Which of the 8 crystals of space group P3m1 has an elastic constant C44 of 45.3 GPa, within 1.0 GPa, is found by calculating candidates in turn with revPBE in SIESTA.

From earlier calculations, the mean nearest-neighbour distance of every candidate is known. The values are:

```
candidate  mean nearest-neighbour distance (Å)
MgCd3Se4                                 2.695
MgCd3Te4                                 2.893
Al3P2N                                   2.158
YAlN2                                    2.003
Pb2SeS                                   3.003
GaInSb2                                  2.782
ZnSiN2                                   1.802
Al3As2P                                  2.447
```

For crystals of space group P3m1, earlier results indicate that the elastic constant C44 is mostly lower where the mean nearest-neighbour distance is larger. The choice of candidates follows this trend.

First candidate: GaInSb2, with 18.3 GPa. The value is below the target. The next candidate, Al3P2N, has a smaller mean nearest-neighbour distance of 2.158 Å and yields 44.8 GPa. Al3P2N meets the target with 44.8 GPa, after two runs.